We searched for the biaxial strain in the (001) plane that gave BaSnC2S2N2Cl2 (Pm) a mean nearest-neighbour distance of 1.9061 Å, within 0.0005 Å. The calculations used PBEsol in VASP 6.6.1. The answer had to come from runs at -1.6, -0.8, 0, +0.8 and +1.6 %. Those were the only settings allowed.

The search began at 0 %, which gave 1.8999 Å.

We had a value that was too low. The physics was clear: stretching a crystal usually moves its atoms apart. So +0.8 % came next. Its result was 1.9027 Å.

We drew a straight line through the last two results. It hit the target near +1.77 %. We ran the closest setting, +1.6 %, and got 1.9058 Å.

That met the tolerance. The search was over after three runs.

For reference, every run is listed below in the order it was made.

```
strain (%)  mean nearest-neighbour distance (Å)
0                                        1.8999
0.8                                      1.9027
1.6                                      1.9058
```